For 9 crystals that contain tin I look for a formation energy of −0.1371 eV/atom, allowing 0.0300 eV/atom. The formation energy is calculated in VASP with PBE, one candidate after another.

The table below gives the known mean atomic mass of all candidates.

```
candidate      structure  mean atomic mass (u)
Hg4GeSnSe8            C2                116.10
GeSnBi2Sb2Te8         P2                133.83
GeSnSb2Te5            Cm                119.21
Dy3Ni2Sn3           Cmcm                120.13
K2SrSnCl6         P4/mmm                 49.72
ZrHfSn2Se8          C2/m                 94.91
CdSnSe2           P4/mmm                 97.27
CuAu2Sn3          Cmc2_1                135.60
Ni3Sn               Pmmn                 73.70
```

I choose candidates with the help of earlier results for crystals that contain tin: in these, the mean atomic mass and the formation energy mostly rise together, so a higher mean atomic mass points to a higher formation energy. K2SrSnCl6 comes first and gives −1.7942 eV/atom. The value falls short of the target. Next comes CuAu2Sn3, with a higher mean atomic mass of 135.60 u, and it gives −0.1337 eV/atom. This crystal meets the target of −0.1371 eV/atom, so the search ends here.